# Determination of the shear strain between [001] and [110] that yields a target minimum optical phonon frequency in LaAlO3 (cubic perovskite)

For LaAlO3 (cubic perovskite), the shear strain between [001] and [110] is sought at which the minimum optical phonon frequency comes to 154.8 cm⁻¹, with a tolerance of 1.0 cm⁻¹. The runs are PET-MAD-S 1.6 calculations performed in UPET 0.3.1. Only the settings 0, +1.12, +2.25 and +3.38 % are accessible to the calculations.

The first run, at +3.38 %, gives 134.1 cm⁻¹. The search began at an extreme of the available settings. The value obtained there was too low, which leaves only settings on one side. Of these, +1.12 % is taken next and gives 148.3 cm⁻¹.

A linear estimate from the last two runs gives about +0.1 %. Since 0 % is the nearest available setting, it is used next, yielding 154.4 cm⁻¹. Since this is within the tolerance, the search terminates here, having required three runs.